Among 15 crystals with the zinc-blende structure, the aim is to find a crystal with a lattice parameter a of 6.3711 Å, within 0.0700 Å. The calculations use r2SCAN in VASP and treat one candidate at a time.

The mean atomic mass of each candidate is already known and is listed below.

```
candidate,mean atomic mass (u)
SnSb,120.23
AgBr,93.89
TaN,97.48
HfGe,125.56
AlSb,74.37
AgI,117.39
InS,73.44
BAs,42.87
InSb,118.29
BP,20.89
AgCl,71.66
GaSi,48.90
YSe,83.94
AgSe,93.42
PdSb,114.09
```

Earlier results for crystals with the zinc-blende structure show that those with a higher mean atomic mass mostly have a larger lattice parameter a. This guides the choice of the next candidate.

1. The first result is that of GaSi: 5.5975 Å.
2. This is below the target, and YSe is chosen next for its higher mean atomic mass of 83.94 u. It yields 6.3745 Å.

This is the crystal sought, since its result meets the target of 6.3711 Å.